# Finding the pressure that gives GeSn2N4 (I-42d) the wanted lattice parameter c

For GeSn2N4 (I-42d) we search for the pressure that gives a lattice parameter c of 6.727 Å within 0.020 Å. Each run is a PBE calculation in the unnamed plane-wave code. Only 0, 4, 8 and 16 GPa are available as settings for a run.

The first run, at 0 GPa, gives 7.109 Å. The value so far is too high. Since pressure usually shortens the lattice parameters, the next setting to try is 8 GPa, which gives 6.672 Å. With the target bracketed by the runs at 0 GPa and 8 GPa, 4 GPa is the natural next choice. It gives 6.777 Å. We stop here with no setting that works. The results for 4 GPa and 8 GPa lie on either side of 6.727 Å, and these two settings are next to each other, so there is nothing in between to try. Neither is within the tolerance. The closest is 4 GPa, giving 6.777 Å, and a straight line between the two results crosses the target at about 5.9 GPa.